Using the share of Si replaced by Ti to bring the electronic permittivity of SiO2 (P3_121) to a chosen value

The question was at which share of Si replaced by Ti the electronic permittivity of SiO2 (P3_121) would reach 3.20, within 0.06, and we answered it with PBEsol calculations in VASP. Only the settings 0, 33.3, 66.7 and 100 % are admissible for the calculations.

We started at 0 % and got 2.48.

That first run, at the outermost setting, gave a value that was too low. Nothing lay past it, so we went the other way to 33.3 %, and the result was 2.89.

The linear estimate from the last two runs put the target at about 58 %, so we went to 66.7 %, the nearest available setting. That gave 3.21.

This result was close enough to the target of 3.20, and the search ended after three runs.